Finding a crystal with a wanted ionisation energy among films with (010) faces that contain nitrogen

I searched 10 films with (010) faces that contain nitrogen for an ionisation energy of 5.68 eV, allowing 0.09 eV. The calculations were made with PBE in Quantum ESPRESSO 7.5, one candidate after another.

From earlier calculations, the mean nearest-neighbour distance of every candidate is already known. The values are as follows.

```
candidate	crystal structure	film	mean nearest-neighbour distance (Å)
AlGaIn2N4(010)	Cm	8.4 Å	1.955
Ga3AlN4(010)	Cm	4.8 Å	1.870
YSc2N3(010)	Immm	7.0 Å	2.260
Sc2AlInN4(010)	C2/m	4.8 Å	2.030
Lu2Sc3N5(010)	Immm	6.9 Å	2.236
Al2InP2N(010)	–	12 Å, N at the surface	2.233
B3PN2(010)	Cm	6.7 Å	1.476
B4PN3(010)	Cm	4.1 Å	1.564
InAlN2(010)	Pmc2_1	5.8 Å	1.931
ScAl3N4(010)	Cm	4.8 Å	1.863
```

For films with (010) faces that contain nitrogen, earlier results indicate that the ionisation energy is mostly lower where the mean nearest-neighbour distance is larger. The choice of candidates followed this.

For YSc2N3(010), the first candidate, the result was 3.34 eV. To bring the value up, the next crystal needed a smaller mean nearest-neighbour distance. I took B3PN2(010), with 1.476 Å, and the result was 5.67 eV. The search can stop here, as this crystal matches the target value, 5.68 eV.